The band gap across crystals of three elements and the search for a target value

The task is to find, among 12 crystals of three elements, a crystal whose band gap is 1.927 eV, within 0.200 eV. Each candidate is calculated in turn with G0W0@PBE as implemented in VASP 6.6.1. All structures used here were relaxed beforehand with r2SCAN.

For all candidates, the mean atomic mass is known in advance, as given in the following table.

```
candidate     structure  mean atomic mass (u)
SnPbO3             Amm2                 74.78
GeSnO4             P2/c                 42.56
Si6GeSn              Cm                 44.98
ScSbO3              R-3                 42.94
HfTi3O8            C2/m                 37.51
TiGeO4           P6_3mc                 30.75
VFeBi      half-Heusler                105.26
ScInO3              R-3                 41.55
TaClO2           P4/mmm                 62.10
TaNb3N4              C2                 64.46
InBO3              R-3c                 34.73
CaZn2O3           I-4m2                 36.47
```

For crystals of three elements, earlier results indicate that the band gap is mostly smaller when the mean atomic mass is higher. The search makes use of this. The search begins with TiGeO4. Its band gap is 6.985 eV. The value exceeds the target, so we turn to a higher mean atomic mass and calculate SnPbO3 (74.78 u), which yields 2.392 eV. The result lies above the target. Moving to a higher mean atomic mass, we calculate VFeBi (mean atomic mass 105.26 u) and find 0.410 eV. For the wanted crystal, the guiding rule and the computed results point to a mean atomic mass in the range from 74.78 u to 105.26 u. None of the candidates not yet tried lies within that range, and so the search stops after the three runs. The nearest value we obtained was 2.392 eV, for SnPbO3.